The question addressed by these PBEsol calculations in VASP is at which biaxial strain in the (0001) plane the strain normal to the plane of GaInO3 (R-3) equals -0.693 %, within a tolerance of 0.100 %. Only the settings -1.6, -0.8, +0.8 and +1.6 % were available for the runs.

We start at +1.6 %, where the calculation yields -1.371 %.

At this point the result is too low. It is known that a crystal that is stretched in a plane usually gets thinner across it. This points the search toward +0.8 %, where the value is -0.687 %.

This meets the target of -0.693 % within the tolerance, so the search stops after two runs.